Goal: among 10 films with (001) faces, one with an ionisation energy of 5.68 eV, within 0.10 eV. Candidates run one by one with rev-vdW-DF2 in VASP 6.6.1. All structures had been relaxed with PBE before these calculations. Band gap for each candidate, from earlier calculations:

| candidate | crystal structure | film | band gap (eV) |
|---|---|---|---|
| MoPbO4(001) | I4_1/a | 15.4 Å | 2.75 |
| SiO2(001) | – | 9 Å, O at the surface | 3.41 |
| Si5S2O8(001) | – | 9 Å, S at the surface | 2.71 |
| Si5Se2O8(001) | – | 9 Å, Se at the surface | 2.27 |
| LuN(001) | rock salt | 11.9 Å | 0.19 |
| GeO2(001) | – | 9 Å, O at the surface | 0.47 |
| MgH2(001) | rutile | 15.0 Å | 3.42 |
| ZnAs(001) | Pbca | 3.8 Å | 0.97 |
| Si5Te2O8(001) | – | 9 Å, Te at the surface | 1.49 |
| Sc2InN3(001) | Immm | 19.4 Å | 0.46 |

Among films with (001) faces, a larger band gap has mostly gone with a higher ionisation energy in earlier results. The choice follows this.

Beginning with MoPbO4(001), the result is 7.46 eV.

The result is too high, so Si5Te2O8(001) follows, its band gap smaller at 1.49 eV. Result 5.75 eV.

Done: Si5Te2O8(001) gives 5.75 eV, in two runs.